**Ta2NbW2C5 (R-3m): pressure required for a given volume per atom**

Target: a volume per atom of 10.453 Å³ within 0.010 Å³ for Ta2NbW2C5 (R-3m). Variable: pressure. Calculations: PBEsol, Quantum ESPRESSO 7.5. Restriction: the setting is limited to 0, 2.5, 5, 7.5 and 10 GPa.

At 5 GPa, the first run gives 10.524 Å³.

Result so far: too high. Known relation: pressure lowers the volume per atom. Next setting accordingly: 7.5 GPa. Value: 10.455 Å³.

This is within the tolerance, and the search ends.